This section looks at the lattice parameter a of ZnAg2SnS4 (I-42m). We look for the pressure where it equals 5.39 Å, within 0.01 Å. All runs use PBEsol in Quantum ESPRESSO. The runs are limited to 0, 1.5, 3, 4.5 and 6 GPa.

We begin with a run at 4.5 GPa. It gives 5.33 Å. The result was too low, so the setting had to change. From physics, pressure usually shortens the lattice parameters. This points to 3 GPa, which gave 5.37 Å. The result moved toward the target but fell short. We take a further step, to 1.5 GPa, and get 5.42 Å. 1.5 GPa and 3 GPa are neighbouring settings. Their results enclose the target of 5.39 Å. Still, both miss the tolerance. The nearer result is for 3 GPa, at 5.37 Å. A straight line between them meets the target at about 2.4 GPa.